Calculations with PBEsol in VASP were used to determine at which pressure the electronic permittivity of CsCl (CsCl type) comes to 3.118, within 0.020. Runs are available at 0, 1.5, 3, 4.5 and 6 GPa and at no other settings, which means the setting in question can only be one of these.

At 0 GPa, the first value obtained is 2.974. With the first run placed at an extreme setting and its result too low, the remaining choices all lay on one side of it. The search therefore continued with 3 GPa, and the result there was 3.231. A linear estimate from the last two results places the target near 1.7 GPa. The closest setting available is 1.5 GPa, where the value is 3.115. This satisfies the tolerance, and the search is complete.